This section records a search for the biaxial strain in the (0001) plane at which the minimum direct gap of Pb3TeSe2 (P-3m1) equals 0.566 eV to within 0.003 eV. All runs used PW91 in VASP 6.6.1. I can only run the calculation at the following settings: -1.5, -0.75, 0, +0.75 and +1.5 %.

A first calculation at 0 % gives 0.543 eV. Since the result is too low and one run cannot show the direction, I ran a second calculation at +0.75 %. The result is 0.559 eV. Since the step went the right way but stopped short, I continued to +1.5 %, which gives 0.567 eV. That result lies close enough to the target of 0.566 eV, and the search stops after three runs.